Which of 9 crystals of four elements has a band gap of 2.9 eV, to within 0.1 eV? The band gap is calculated with RPBE in Quantum ESPRESSO, one candidate at a time. Before these calculations were made, each structure was relaxed using PBE. The mean atomic mass of each candidate is already known and is given in the table below.

| candidate | structure | mean atomic mass (u) |
|---|---|---|
| ZnCd3SeS3 | Amm2 | 72.22 |
| YScNb2O8 | P1 | 37.31 |
| Ba2NbAsO6 | P4/mmm | 53.85 |
| Al2Ga5As5P2 | R3m | 59.94 |
| Ba2ZrTiO6 | Fm-3m | 50.97 |
| TiNbCN | R3m | 41.70 |
| BaSrTi2O6 | P4/mmm | 41.67 |
| Cu2MoSnTe6 | R3 | 110.74 |
| Hg3Ru9BC2 | P-3m1 | 103.08 |

Among crystals of four elements, a higher mean atomic mass has mostly gone with a smaller band gap in earlier results, and this guides which candidate to try.

For the first candidate, ZnCd3SeS3, we obtain a band gap of 1.2 eV.

That is too low, so we turn to a crystal with a lower mean atomic mass: YScNb2O8, whose mean atomic mass is 37.31 u. It gives 2.9 eV.

This is the crystal we were looking for, so the search ends here.